**Target volume per atom of Li2CuTeS3I (Cm): scan over biaxial strain in the (010) plane**

Calculations with PBE in Quantum ESPRESSO were run for Li2CuTeS3I (Cm) to find the biaxial strain in the (010) plane giving a volume per atom of 25.014 Å³, within 0.060 Å³. Runs could be carried out only at -1, 0, +1 and +2 %.

A first run was made at -1 %. It gave 23.862 Å³. So far the value had been too low. It is established that stretching a crystal usually gives it more volume, so 0 % was chosen for the next run, and it gave 24.236 Å³.

A straight line through the last two runs reached the target at about +2.1 %. The nearest available setting was +2 %, which gave 24.979 Å³. This was close enough to the target, and we stopped the search at that point.